Target: an effective hole mass of 0.971 mₑ, tolerance 0.040 mₑ, among 11 crystals of space group F-43m. The calculations use r2SCAN in the unnamed code and treat one candidate at a time. Each candidate already has a calculated minimum direct gap. The values are these:

| candidate | minimum direct gap (eV) |
|---|---|
| TiAl2Ru | 0.63 |
| HfMnIrGe | 0.49 |
| CsInMoS4 | 1.32 |
| LaZrAlPbO6 | 3.68 |
| BaHfTiSnO6 | 2.93 |
| CsLiMoS4 | 1.97 |
| TiMnIrGe | 0.84 |
| LiAlCo4Se8 | 0.96 |
| LiScCo4Se8 | 1.10 |
| LaHfAlPbO6 | 3.74 |
| LiInCo4Se8 | 0.87 |

Earlier results on crystals of space group F-43m guide the selection. Where the minimum direct gap is larger, the effective hole mass is mostly larger as well.

The first candidate is HfMnIrGe, with an effective hole mass of 0.282 mₑ.

The result stays under the target. The next candidate, CsLiMoS4, has a larger minimum direct gap (1.97 eV) and gives 1.250 mₑ.

The linear estimate from the last two results is a minimum direct gap of about 1.54 eV. The nearest remaining candidate is CsInMoS4, at 1.32 eV, which gives 0.709 mₑ.

After three runs, no candidate remains in the expected range. Judging by the results and the rule behind the search, the wanted crystal should have a minimum direct gap between 1.32 eV and 1.97 eV. No untried crystal lies there. The closest result comes from CsInMoS4, with 0.709 mₑ.